A crystal with a chosen Debye temperature from among crystals of three elements

We search 13 crystals of three elements for one with a Debye temperature of 453 K (to within 10 K), calculating candidates one by one with PET-OMat-S in UPET 0.3.1.

The candidates and their known mean atomic mass are as follows.

| candidate | structure | mean atomic mass (u) |
|---|---|---|
| Al2CoNi | R3m | 43 |
| CoIrSi2 | P2_1 | 77 |
| Ni2SeS | P-6m2 | 57 |
| HgZnTe2 | R3m | 130 |
| In3Sb2P | I-4m2 | 103 |
| Si14GeSn | P-4m2 | 37 |
| CoPO4 | P3_121 | 26 |
| Zn2HgTe3 | P3m1 | 119 |
| KNiF3 | cubic perovskite | 31 |
| YAlN2 | R-3m | 36 |
| Co2RhRu | P3m1 | 80 |
| NaCo4Sb12 | Im-3 | 101 |
| AlCo2Mo | Cmmm | 60 |

Among crystals of three elements, a higher mean atomic mass has mostly gone with a lower Debye temperature in earlier results. We use this to pick candidates. The first candidate is YAlN2, with a Debye temperature of 580 K. To bring the value down, the search moves to a higher mean atomic mass and takes CoIrSi2 (77 u), which gives 402 K. A straight line through the last two results puts the target at a mean atomic mass of about 65 u. The closest remaining candidate is AlCo2Mo (60 u), which gives 401 K. The result for AlCo2Mo moved away from the target, against the rule of thumb, so the mean atomic mass is not all that counts. We continue the search. Since the value falls short, we try Al2CoNi, whose mean atomic mass is lower at 43 u. It gives 452 K. That matches the target of 453 K, so this is the crystal sought.